## Finding the share of Cu replaced by Au that gives Zr3Cu4Pb2 (P-62m) a chosen density

We want the density of Zr3Cu4Pb2 (P-62m) to equal 12.037 g/cm³, within 0.200 g/cm³. The setting we vary is the share of Cu replaced by Au. Each run is an optB88-vdW calculation in SIESTA 5.4.2. Only the following settings can be chosen for a run: 0, 25, 50, 75 and 100 %.

First we try 50 %. We obtain 11.178 g/cm³.

The result is below the target. We do not yet know the direction to move. We try 0 % and get 9.328 g/cm³.

A linear estimate from the last two runs points to about 73 %. We cannot use that exact value. The closest setting is 75 %, and it gives 12.010 g/cm³.

This is within the tolerance. So the search stops here.